Screening crystals that contain tin for a target elastic constant C11

Among 12 crystals that contain tin, the search looks for one with an elastic constant C11 of 61.3 GPa, within 10.0 GPa. Each candidate is calculated separately with PET-OMAD-S in UPET 0.3.1. Values of the volume per atom, known from earlier calculations, are available for every candidate:

```
candidate          structure  volume per atom (Å³)
Ta6SnPb                 Pm-3                18.381
SnPbO3      cubic perovskite                13.521
CsSn2PCl6             P4/mmm                30.388
V3Sn                   Pm-3n                14.685
SnC7                   P-43m                 7.954
ZnHgSnSe4                I-4                26.743
Cs2SnPbCl6            P4/mmm                34.469
Cs2SnPbI6               P4/m                45.901
KSnBi                 P6_3mc                37.623
LaSn3             Cu3Au type                26.600
CuAgSn                I4/mmm                17.458
SnC                 wurtzite                15.944
```

The choice of candidate follows a trend from earlier results for crystals that contain tin: where the volume per atom is larger, the elastic constant C11 is mostly lower.

The search starts with SnC, which gives 233.8 GPa. Since the value is above the target, a crystal with a larger volume per atom is chosen next. This is CsSn2PCl6, at 30.388 Å³, and it gives 62.6 GPa. That is within the tolerance, which ends the search with this crystal.